Our goal is a crystal with a bulk modulus of 63.83 GPa, within 4.00 GPa, among 10 crystals of four elements. With MACE-MPA-0+D3(BJ) in MACE 0.3.16, we calculate one candidate at a time until we find one.

From earlier calculations we know the volume per atom of each candidate, and these values are collected in the table that follows.

| candidate | structure | volume per atom (Å³) |
|---|---|---|
| W3MoTe3Se5 | Pm | 22.06 |
| In4TeSe2S | Pm | 30.58 |
| Al4TeSe2S | P31m | 25.31 |
| In7As2P3N2 | Cm | 23.07 |
| Ga4CdSb4S | R3m | 28.06 |
| HfTiAl4O10 | Amm2 | 10.67 |
| Al2GaInSe6 | R3 | 21.60 |
| Li2TaNbO6 | Pmm2 | 12.71 |
| Sc2SiSnO7 | Cm | 13.00 |
| GaIn3As2P2 | P-4m2 | 25.73 |

Earlier results for crystals of four elements show that those with a larger volume per atom mostly have a lower bulk modulus, and we use this to guide the choice of candidates. The calculation for In4TeSe2S, our first candidate, yields 23.25 GPa. The result lies below the target. Following the rule of thumb, we pick a crystal whose volume per atom is smaller, namely Al4TeSe2S (25.31 Å³), and obtain 30.52 GPa. Too low. A crystal with a smaller volume per atom should bring us closer, so we try Al2GaInSe6 with 21.60 Å³, which gives 73.23 GPa. From the last two results, a linear estimate gives a volume per atom of roughly 22.42 Å³. Among the candidates left, W3MoTe3Se5 is nearest with 22.06 Å³. The result is 63.71 GPa. With this result the search is over, because this crystal is the one being sought.